The question is at which share of Se replaced by S the lattice parameter c of LiIn2BiSe2 (I-4m2) reaches 17.7268 Å, within 0.0400 Å. It is answered by PBEsol calculations in VASP. The runs are restricted to 0, 25, 50, 75 and 100 %.

The first run is made at 75 %, and 17.1475 Å is obtained. The result is too low, and the direction cannot be told from a single run. At 50 %, 17.4100 Å is then found. The linear estimate from the last two runs is about 20 %. At 25 %, the closest setting available, 17.6458 Å is obtained. Since the last step was in the right direction but too small, 0 % is calculated next, yielding 17.8704 Å. The search ends without a setting inside the tolerance. Of the two neighbouring settings 0 % and 25 %, whose results enclose the target of 17.7268 Å, the closer one is 25 %, at 17.6458 Å. Linear interpolation between them places 17.7268 Å at about 16 %.